Calculations with PBE in FLEUR were used to find, among 9 crystals that contain sulfur, one whose effective electron mass is 0.174 mₑ, within 0.020 mₑ. One candidate was calculated at a time.

The table below gives the minimum direct gap for each candidate, as obtained in earlier calculations.

| candidate | minimum direct gap (eV) |
|---|---|
| ZnCdHgS3 (P3m1) | 0.458 |
| Ge3Te2S (P-3m1) | 0.367 |
| RbYS2 (R-3m) | 2.984 |
| NaPSeS (R3m) | 1.175 |
| MgCdS2 (R-3m) | 1.556 |
| YTlS2 (R-3m) | 2.516 |
| CaZnCdS3 (P3m1) | 1.541 |
| NaYS2 (R-3m) | 3.107 |
| BaMgS2 (R-3m) | 2.609 |

Earlier results for crystals that contain sulfur show that those with a larger minimum direct gap mostly have a larger effective electron mass, and this was used to guide the choice of candidates.

The search was started with YTlS2, which gave 1.150 mₑ. To bring the result down, ZnCdHgS3 was taken next, as its minimum direct gap of 0.458 eV is smaller. It gave 0.071 mₑ. To bring the result up, NaPSeS was taken next, as its minimum direct gap of 1.175 eV is larger. It gave 0.183 mₑ. The tolerance is met, so this is the crystal that was being looked for.